Search over biaxial strain in the (0001) plane for a chosen longitudinal speed of sound of GaBPN (P3m1)

At which biaxial strain in the (0001) plane does the longitudinal speed of sound of GaBPN (P3m1) come to 8.047 km/s, within 0.030 km/s? Calculations with PBEsol in Quantum ESPRESSO 7.5 answer this. Results are available for 0, +1.2, +2.4 and +3.6 %, and nowhere in between.

At 0 %, the starting run gives 8.561 km/s.
With the first run at an extreme setting and a result above the target, there is no room to go further out. The search continues with +2.4 % and obtains 8.236 km/s.
The last two runs, joined by a straight line, point to about +3.8 %. The nearest setting available is +3.6 %, and it gives 8.055 km/s.
With the target of 8.047 km/s met within the tolerance, the search ends.